Which of 13 crystals of the CsCl type has a volume per atom of 13.2 Å³, within 1.0 Å³? The candidates were calculated one at a time with PW91 in GPAW to answer this. The candidates are listed below together with their mean atomic mass, known in advance.

```
candidate  mean atomic mass (u)
RbI                       106.2
TiCo                       53.4
InTe                      121.2
ZrSi                       59.7
CsI                       129.9
TiRu                       74.5
AuPd                      151.7
KI                         83.0
MnPd                       80.7
LiAu                      102.0
MnZn                       60.2
SrHg                      144.1
AlNi                       42.8
```

The choice of candidates was guided by a trend seen earlier for crystals of the CsCl type: where the mean atomic mass is higher, the volume per atom is mostly larger as well. SrHg is taken first, and its volume per atom comes to 32.3 Å³. Being too high, the result leads to LiAu, a candidate with a lower mean atomic mass of 102.0 u. Its calculation gives 15.4 Å³. To bring the value down, the search moves to a lower mean atomic mass and takes KI (83.0 u), which gives 40.6 Å³. The value for KI runs counter to the rule of thumb and moves away from the target, so the mean atomic mass alone does not settle the matter, and the search continues. Since the result lies above the target, the next candidate has a lower mean atomic mass. It is TiCo, at 53.4 u, and it gives 13.2 Å³. The search closes with TiCo, whose value of 13.2 Å³ meets the target of 13.2 Å³, after four runs.